# Hf4BiAsP2 (P-6m2): finding the thickness of a film with (11-20) faces that gives the wanted surface energy

We want the surface energy of Hf4BiAsP2 (P-6m2) to be 1.146 J/m², give or take 0.030 J/m². The setting we change is the thickness of a film with (11-20) faces. Each run is an r2SCAN calculation in VASP. Pick from 3.7, 5.6, 7.5 and 9.3 Å. Those are the only settings we can run.

The first run, at 5.6 Å, gives 1.595 J/m².

Too high. We do not yet know which way the setting should move. A second run at 3.7 Å gives 1.126 J/m². This is close enough to the target of 1.146 J/m², and we stop after two runs.